Calculations with PBEsol in VASP determine the pressure at which the lattice parameter a of Na2SnPbI6 (P4/mmm) comes to 8.30 Å, within 0.03 Å. The available settings are limited to 0, 1.5, 3 and 6 GPa.

A first calculation at 1.5 GPa yields 8.49 Å. So far the value was too high. The next setting, 6 GPa, lies on the side indicated by the fact that pressure usually shortens the lattice parameters. Its result was 8.10 Å. By a straight line through the two latest values, the target lies at about 3.7 GPa. At 3 GPa, the nearest setting, the result is 8.32 Å. This is within the tolerance. The search ends after three runs.